Finding the biaxial strain in the (0001) plane at which NbN (WC type) reaches a target maximum zone-centre phonon frequency without LO shift

Calculations with PBE in the unnamed plane-wave code are used to find the biaxial strain in the (0001) plane at which the maximum zone-centre phonon frequency without LO shift of NbN (WC type) equals 536 cm⁻¹ to within 1 cm⁻¹. Within this work, runs are possible at -2.4, -1.6, -0.8 and 0 % and at no other settings.

A first run is made at 0 % and gives 520 cm⁻¹. Because the opening run already used the outermost setting and came out too low, the search could move in one direction only. The next run used -1.6 %, with the result 536 cm⁻¹. This is within the tolerance, so the search ends here.